Goal: find, among 11 crystals that contain oxygen, a crystal whose density is within 0.20 g/cm³ of 5.70 g/cm³. The density of each candidate is calculated separately with SevenNet-0 in SevenNet.

The following table gives the known mean atomic mass of every candidate.

| candidate | structure | mean atomic mass (u) |
|---|---|---|
| HfSiSn2O8 | P3m1 | 47.67 |
| LiSnO3 | P4mm | 34.73 |
| BaSrTi2O6 | Pmm2 | 41.67 |
| Mg3CdO4 | P3m1 | 31.17 |
| Ba3SeO2 | P-3m1 | 87.16 |
| LiZr2BiO6 | R3 | 49.44 |
| SmYO2F2 | R3m | 51.54 |
| BiFeO3 | R3c | 62.56 |
| BaScNbSnO6 | R3m | 48.99 |
| LaLuO3 | Imma | 72.38 |
| BaSrTiNbO6 | F-43m | 46.17 |

Earlier results for crystals that contain oxygen show that those with a higher mean atomic mass mostly have a higher density. This guides the choice of candidates. First, Mg3CdO4 is calculated. Its density is 3.87 g/cm³. Too low. Next is LiZr2BiO6, whose mean atomic mass is higher at 49.44 u. Result: 6.01 g/cm³. The last two results, on a straight line, place the target near a mean atomic mass of 46.79 u. We take BaSrTiNbO6, the closest of the rest at 46.17 u, and obtain 5.73 g/cm³. This value matches the target of 5.70 g/cm³ within the tolerance, so the search ends with this crystal.